Finding the biaxial strain in the (0001) plane that gives Ta3WMo3 (R3m) a chosen density

The task: find the biaxial strain in the (0001) plane at which Ta3WMo3 (R3m) has a density of 14.62 g/cm³, within 0.02 g/cm³. We calculate with EAM in LAMMPS 22 Jul 2025. Runs are available at -2.25, -1.5, -0.75 and 0 % and at no other setting, so the answer must be one of these.

At -2.25 %, our first run yields 14.84 g/cm³. So far the result is too high. We know that stretching a crystal usually lowers its density. This points us to -0.75 %, and the run there gives 14.61 g/cm³. After two runs, -0.75 % gives 14.61 g/cm³, which meets the target. Exactly 14.62 g/cm³ corresponds, by interpolation between the runs, to about -0.815 %.